Among 8 crystals of space group Fm-3m, we look for one whose formation energy comes to -2.45 eV/atom within 0.10 eV/atom, calculating the formation energy with PET-MAD-S 1.6 in UPET for one candidate after another.

Earlier calculations provide the mean nearest-neighbour distance for every candidate, as collected below.

```
candidate,mean nearest-neighbour distance (Å)
NaAsF6,1.8023
Sr3In,3.7124
Cs2CuPdF6,2.2901
Cs2AuPdF6,2.3114
Rb2GeF6,2.0754
Cs2CdPbCl6,2.8899
Li3Ag,2.7790
Cs2AgPdF6,2.3086
```

Among crystals of space group Fm-3m, a larger mean nearest-neighbour distance has mostly gone together with a higher formation energy in earlier results. The search makes use of this tendency. We begin with Sr3In, for which the calculation gives -0.20 eV/atom. The value is above the target, and the next candidate is therefore Cs2AuPdF6, whose mean nearest-neighbour distance of 2.3114 Å is smaller. Its result is -2.01 eV/atom. A straight line through the last two results puts the target at a mean nearest-neighbour distance of about 1.9708 Å. Of the candidates left, Rb2GeF6 comes nearest, with 2.0754 Å, and it gives -3.02 eV/atom. The last two results, read as a straight line, place the target at a mean nearest-neighbour distance of about 2.2086 Å. This points to Cs2CuPdF6, the nearest of the remaining candidates at 2.2901 Å, which gives -2.18 eV/atom. With the value of -2.18 eV/atom for Cs2CuPdF6 as the nearest result, the search has reached its end. What has been computed so far, read together with the rule that shaped the search, requires a mean nearest-neighbour distance between 2.0754 Å and 2.2901 Å. Among the candidates still untried, none has a mean nearest-neighbour distance in that range.